Among 11 crystals of three elements, the one with a band gap of 2.3 eV is to be found, to within 0.1 eV. The candidates are calculated one at a time in GPAW with LDA. The crystal structures used here had been relaxed beforehand with a different method, PBEsol. Before the search is started, the mean atomic mass is known for every candidate, as shown below.

| candidate | mean atomic mass (u) |
|---|---|
| CdNiGe8 (C222) | 75.2 |
| ZrTa2C3 (P-3m1) | 81.5 |
| GaInTe2 (I4/mcm) | 109.9 |
| Ga4AsP3 (Amm2) | 55.8 |
| Na2Cd3Se4 (P-43m) | 77.7 |
| LiCuBr2 (Pmn2_1) | 57.6 |
| TaNbP2 (Cm) | 84.0 |
| Mg5ZnO6 (C2/m) | 23.6 |
| SrSnS3 (Pnma) | 60.5 |
| MgSnO3 (R32) | 38.2 |
| GaInSb2 (P-4m2) | 107.0 |

Earlier results for crystals of three elements show that those with a higher mean atomic mass mostly have a smaller band gap. This is used to guide the choice of the next candidate.

The first candidate is GaInSb2, for which a band gap of 0.0 eV is obtained. A lower mean atomic mass should bring the value up, so Ga4AsP3 is chosen, with 55.8 u. Its result is 1.2 eV. The value is too low. The next candidate is therefore Mg5ZnO6, whose mean atomic mass of 23.6 u is lower, and 3.6 eV is found for it. By a linear estimate through the last two points, a mean atomic mass of about 41.0 u would be needed. Of the candidates not yet calculated, MgSnO3 comes nearest, at 38.2 u, and its result is 2.3 eV. The crystal that was sought has thus been found.